Our question is which of 12 crystals that contain zirconium has a volume per atom equal to 25.84 Å³, within a tolerance of 0.60 Å³. We answer it by calculating one candidate at a time, with PBE in VASP 6.6.1. To guide the search we use the mean atomic mass, which is known for each candidate and shown in the following table.

| candidate | mean atomic mass (u) |
|---|---|
| ZrB3 (Cu3Au type) | 30.9 |
| ZrPdSi4 (F-43m) | 51.7 |
| ZrTa2C2 (P-3m1) | 95.4 |
| Zr2C (C2/m) | 64.8 |
| Li2ZrO2 (P-3m1) | 27.4 |
| Zr5Cl (F222) | 81.9 |
| ZrH5 (P3m1) | 16.0 |
| ZrOsP3 (P4/mmm) | 74.9 |
| Zr2PdN4 (I4/mmm) | 49.3 |
| CaZrF4 (F-43m) | 34.5 |
| ZrAl2 (P1) | 48.4 |
| ZrO2 (C2/c) | 41.1 |

For crystals that contain zirconium, earlier results suggest a simple rule: where the mean atomic mass is higher, the volume per atom is mostly larger as well. We let this rule guide the search. To begin with, we calculate Zr2C and find a volume per atom of 17.31 Å³. The result lies below the target. We therefore turn to Zr5Cl, which has a higher mean atomic mass of 81.9 u, and obtain 25.85 Å³. Since the value lies within the tolerance, this is the crystal we set out to find. In total the search required two runs.